Question: which of 10 bismuth-doped crystals that contain sulfur has a substitution energy of 0.961 eV, within 0.100 eV? We calculate the substitution energy with MACE-MPA-0+D3(BJ) in MACE, one candidate at a time.

The table lists the change in volume per atom of every candidate, taken from earlier calculations.

| candidate | crystal structure | defect | change in volume (%) |
|---|---|---|---|
| Ti2Sn2SeS7 | P3m1 | Bi-doped, cell of 36 atoms | 0.86 |
| WTeS | P-6m2 | Bi-doped, cell of 24 atoms | 0.18 |
| WMoSeS3 | P3m1 | Bi-doped, cell of 24 atoms | 4.03 |
| Zr2HfSeS5 | P3m1 | Bi-doped, cell of 36 atoms | 0.94 |
| W2Mo2SeS7 | P3m1 | Bi-doped, cell of 48 atoms | 0.69 |
| Ga4TeSe2S | P3m1 | Bi-doped, cell of 32 atoms | -0.60 |
| HfSeS | P-3m1 | Bi-doped, cell of 36 atoms | 2.50 |
| Sb2S3 | C2/m | Bi-doped, cell of 30 atoms | 0.84 |
| Mo2SeS3 | P-3m1 | Bi-doped, cell of 36 atoms | 1.28 |
| WMo3Se2S6 | Pmm2 | Bi-doped, cell of 24 atoms | 1.57 |

In earlier results for bismuth-doped crystals that contain sulfur, change in volume per atom and substitution energy mostly rise together: a larger change in volume per atom, a higher substitution energy. That tells us where to look.

The first crystal calculated is Bi-doped HfSeS. Result: 4.197 eV. Too high. So next a crystal with a smaller change in volume per atom: Bi-doped Ga4TeSe2S, whose change in volume per atom is -0.60 %. It gives 1.030 eV. That settles it. This crystal is the one looked for.